# Finding the biaxial strain in the (100) plane at which Ba2TiSnO6 (P4/mmm) has the desired mean nearest-neighbour distance

The aim is to find the biaxial strain in the (100) plane at which the mean nearest-neighbour distance of Ba2TiSnO6 (P4/mmm) comes to 2.161 Å, within 0.002 Å. Calculations with PET-OMat-S in UPET 0.3.1 are used for this. Calculations are possible at -2.4, -1.6, -0.8 and 0 % and at no other settings.

Starting at 0 %, the result is 2.193 Å.

It is known that stretching a crystal usually moves its atoms apart. With the current value too high, this points to -0.8 % as the next setting, which gives 2.182 Å.

A linear estimate through the two latest runs gives about -2.33 %. The run at the nearest setting, -2.4 %, yields 2.160 Å.

The target is 2.161 Å, and this result falls within the tolerance. The search ends after three runs.

The following table gives every run described so far, in order of execution.

| strain (%) | mean nearest-neighbour distance (Å) |
|---|---|
| 0 | 2.193 |
| -0.8 | 2.182 |
| -2.4 | 2.160 |